Searching sulfur-doped crystals for a target change in volume per atom

We sought, among 10 sulfur-doped crystals, one with a change in volume per atom of 1.9 %, within 0.1 %. The change in volume per atom was calculated for one candidate at a time, using PBE in the unnamed code. Below, the candidates are listed together with their distance to the site's neighbours, taken from earlier calculations.

| candidate | crystal structure | defect | mean distance to neighbours (Å) |
|---|---|---|---|
| LaFe4P12 | Im-3 | S-doped, cell of 34 atoms | 2.329 |
| Cs2BrCl | R-3m | S-doped, cell of 28 atoms | 3.633 |
| Si5GeN8 | Pm | S-doped, cell of 42 atoms | 2.142 |
| TaNbN2 | Imm2 | S-doped, cell of 32 atoms | 2.344 |
| Hf2Ti4C3N3 | C2 | S-doped, cell of 36 atoms | 2.400 |
| OsAsP | Pmn2_1 | S-doped, cell of 24 atoms | 2.426 |
| YSc5In2N8 | R3m | S-doped, cell of 48 atoms | 2.531 |
| WMoN2 | P6_3/mmc | S-doped, cell of 32 atoms | 2.326 |
| SiO2 | P6_322 | S-doped, cell of 36 atoms | 2.106 |
| GaInSbAs | R3m | S-doped, cell of 28 atoms | 2.626 |

Earlier results for sulfur-doped crystals show that those with a larger distance to the site's neighbours mostly have a smaller change in volume per atom, and this trend guided the choice of candidates. We began with S-doped GaInSbAs, whose change in volume per atom comes out as -1.7 %. Next, S-doped SiO2 was chosen for its smaller distance to the site's neighbours of 2.106 Å, since the previous value was too low. It yields 1.9 %. Accordingly, this is the crystal being sought, found after two runs.